Calculations with HSE06@PBE in GPAW tell us at which strain along [100] under uniaxial stress the minimum direct gap of Ge4Se3S (Pm) equals 1.804 eV within 0.009 eV. We use crystal structures that rVV10 relaxed beforehand. Only the settings 0, +1.2, +2.4 and +3.6 % are available for a run, and the search stays within them.

The first run, at 0 %, gives 1.657 eV. The search starts at the end of the available range, but the value there is too low. As a result, every remaining candidate lies on one side, and +1.2 % comes next. It yields 1.737 eV.

From a straight line through the last two points, the target lies at about +2.2 %. The nearest setting, +2.4 %, gives 1.803 eV. With 1.803 eV at +2.4 %, the result lies close enough to 1.804 eV, and the search ends after three runs.